Among 10 crystals of 5 elements, we look for one with a formation energy of −0.8154 eV/atom, to within 0.1000 eV/atom. Each candidate is calculated in turn, with r2SCAN in VASP. From earlier calculations we already know the volume per atom of each candidate:

| candidate | structure | volume per atom (Å³) |
|---|---|---|
| KNaAlGaTe4 | I222 | 31.1 |
| Al3GaIn2As3P3 | Cm | 23.3 |
| BaScNbPbO6 | R3 | 13.8 |
| Al5Ga3In4As6P6 | P1 | 23.3 |
| MgCd6Hg5Te6S6 | P31m | 30.2 |
| BaSrZrTiO6 | Pmm2 | 13.6 |
| Sc2TaNbRu4Si4 | Pm | 15.2 |
| AlGa2Cd3As3Se3 | Cm | 25.5 |
| Mg2Hg2Ge3PbAs8 | C2 | 26.1 |
| KBe2BO3F2 | R-3c | 11.6 |

Earlier results for crystals of 5 elements show that those with a larger volume per atom mostly have a higher formation energy. We use this to guide the choice.

1. First up is Mg2Hg2Ge3PbAs8, with a formation energy of −0.1506 eV/atom.
2. Too high, so we move to a smaller volume per atom and try Al3GaIn2As3P3 (23.3 Å³), which gives −0.5356 eV/atom.
3. Since the result is above the target, we pick Sc2TaNbRu4Si4, with a smaller volume per atom of 15.2 Å³. Result: −0.8202 eV/atom.

This is the crystal we were looking for, found after three runs.